Matching a prescribed density within crystals with the rock-salt structure

Which of 10 crystals with the rock-salt structure has a density of 3.3 g/cm³, to within 0.2 g/cm³? The density is obtained candidate by candidate from HF calculations in VASP.

The mean atomic mass of each candidate is already known and is listed below.

| candidate | mean atomic mass (u) |
|---|---|
| LiCl | 21.2 |
| MnO | 35.5 |
| InTe | 121.2 |
| SrO | 51.8 |
| BaS | 84.7 |
| KBr | 59.5 |
| InPd | 110.6 |
| NaCl | 29.2 |
| PbSe | 143.1 |
| CaO | 28.0 |

For crystals with the rock-salt structure, previous results show a higher density in most cases where the mean atomic mass is higher. This relation directs the search.

The first candidate is SrO, with a density of 4.8 g/cm³.

This is too high, so a crystal with a lower mean atomic mass is taken next: LiCl, whose mean atomic mass is 21.2 u. It gives 1.9 g/cm³.

A linear estimate from the last two results puts the target near a mean atomic mass of 36.0 u. The nearest remaining candidate is MnO, at 35.5 u, which yields 5.1 g/cm³.

Following a straight line through the two most recent results leads to a mean atomic mass near 27.5 u. The next candidate is therefore CaO, at 28.0 u, giving 3.2 g/cm³.

This crystal thus meets the target of 3.3 g/cm³ within the tolerance and ends the search after four runs.